16 sheets that contain selenium are candidates. Goal: minimum direct gap 0.871 eV within 0.060 eV. The minimum direct gap of each is computed in turn with PBE+D3(BJ) in VASP.

Mean nearest-neighbour distance from earlier calculations, by candidate:

| candidate | form | mean nearest-neighbour distance (Å) |
|---|---|---|
| Ga2InSe2S | single layer | 2.443 |
| Re3Se4Cl | 2 layers | 2.483 |
| Ga4TeSe3 | 2 layers | 2.484 |
| Al2SeS | parallel, Se over S | 2.383 |
| PtTeSe | turned 180°, Te over Se | 2.596 |
| HfPt2Se5S | single layer | 2.510 |
| ScSbTeSe2 | 2 layers | 2.803 |
| ZrSnSe3S | 2 layers | 2.621 |
| Sn5SeS9 | 2 layers | 2.587 |
| In2SeS | parallel, Se over S | 2.598 |
| MoSeS | turned 180°, Se over S | 2.446 |
| WSeS | parallel, Se over W | 2.454 |
| WSe2 | turned 180°, Se over a hollow | 2.538 |
| Bi2Sb2TeSe3S2 | 2 layers | 2.814 |
| Zr2TiSe3S3 | single layer | 2.513 |
| GaSe | parallel, Se over Se | 2.461 |

Earlier results for sheets that contain selenium show that those with a larger mean nearest-neighbour distance mostly have a smaller minimum direct gap. This guides the choice of candidates.

1. Candidate 1, WSeS: minimum direct gap 1.113 eV.
2. Above target. HfPt2Se5S, whose mean nearest-neighbour distance is larger at 2.510 Å, gives 1.037 eV.
3. From a straight line through the last two points, the target corresponds to a mean nearest-neighbour distance of about 2.632 Å. ZrSnSe3S, at 2.621 Å, comes nearest among those left and yields 0.864 eV.

This crystal is the one sought. Search complete.